**Finding the share of Se replaced by Te that gives Ge2SeS (Pmn2_1) the wanted mean nearest-neighbour distance**

Using rev-vdW-DF2 in Quantum ESPRESSO, I search for the share of Se replaced by Te at which the mean nearest-neighbour distance of Ge2SeS (Pmn2_1) equals 2.5203 Å, within 0.0030 Å. The settings at which I am able to carry out runs are 0, 25, 50, 75 and 100 %.

The first run, at 100 %, gives 2.5920 Å. At the extreme setting I started from, the result was too high. With just one direction left open, 50 % is next, and it gives 2.5268 Å. I am moving the right way but have not arrived yet. The next run, at 0 %, gives 2.5121 Å. If I draw a straight line through the last two results, it meets the target near 28 %. I run the closest available setting, 25 %, and obtain 2.5185 Å. This result lies within the tolerance of the target value, so no further run is needed.

Here, in the order in which I made them, are all the runs discussed so far.

```
share replaced (%)  mean nearest-neighbour distance (Å)
100                                              2.5920
50                                               2.5268
0                                                2.5121
25                                               2.5185
```